### Matching a target effective electron mass among crystals that contain caesium

Which of 9 crystals that contain caesium had an effective electron mass of 0.13 mₑ, to within 0.02 mₑ, was determined by calculating one candidate at a time with PBE in GPAW. The crystal structures had been relaxed beforehand with PBEsol. Before the search, the band gap of each candidate was known from earlier calculations. The values were these.

```
candidate            structure  band gap (eV)
Cs2Ge2I3Cl3              P-4m2           0.41
CsSrF3        cubic perovskite           6.47
CsRbSnF6                  P3m1           5.58
CsSnF3        cubic perovskite           1.43
Cs2NaInCl6               Fm-3m           3.20
CsRbTeSe4                   Cm           0.88
CsRbSnF6                 P-3m1           5.57
Cs6ZnSnS6                   Cm           2.01
Cs2Ge2Br3Cl3              P4mm           0.54
```

Earlier results for crystals that contain caesium had shown that those with a larger band gap mostly had a larger effective electron mass. This guided the choice of candidates.

Calculation began with CsSnF3, whose effective electron mass came out at 0.34 mₑ. The value lay above the target. Cs2Ge2I3Cl3, with a smaller band gap of 0.41 eV, was calculated next and gave 0.12 mₑ. The result matched the target of 0.13 mₑ within the tolerance, so this crystal was the one sought.